At which strain along [0001] under uniaxial stress does Mo2N (R-3m) have a mean nearest-neighbour distance of 2.1347 Å, within 0.0004 Å? The calculations below, done with PBEsol in VASP, answer this. The available settings for runs are -0.75, 0, +0.75 and +1.5 %, and no others.

At 0 %, the first run gives 2.1290 Å.

The value so far is too low. Since stretching a crystal usually moves its atoms apart, the next run was +0.75 %, which gave 2.1318 Å.

Drawing a straight line through the last two results puts the target near +1.53 %. I ran the nearest setting, +1.5 %, and got 2.1348 Å.

That is close enough to 2.1347 Å, so no further runs are needed.